### Crystals with the rock-salt structure screened for a target elastic constant C44

Which of 8 crystals with the rock-salt structure has an elastic constant C44 of 11.0 GPa, within 1.0 GPa? The elastic constant C44 is calculated for one candidate at a time, with rev-vdW-DF2 in CP2K.

The volume per atom of each candidate is known from earlier calculations and is listed in the following table.

| candidate | volume per atom (Å³) |
|---|---|
| KF | 19.049 |
| SrTe | 37.402 |
| KH | 22.305 |
| NaF | 12.544 |
| CdO | 13.492 |
| CsF | 27.633 |
| ZrC | 12.890 |
| RbF | 22.764 |

Since earlier results for crystals with the rock-salt structure show that a larger volume per atom mostly comes with a lower elastic constant C44, the candidates are chosen with this in mind.

For CdO, taken first, the result is 45.0 GPa. Since the value lies above the target, KF follows, with its larger volume per atom of 19.049 Å³. It yields 13.4 GPa. According to a straight line through the last two points, the target lies at a volume per atom of about 19.471 Å³. The remaining candidate closest to this is KH (22.305 Å³), giving 10.7 GPa. This crystal is therefore the one that was sought, and the search ends here.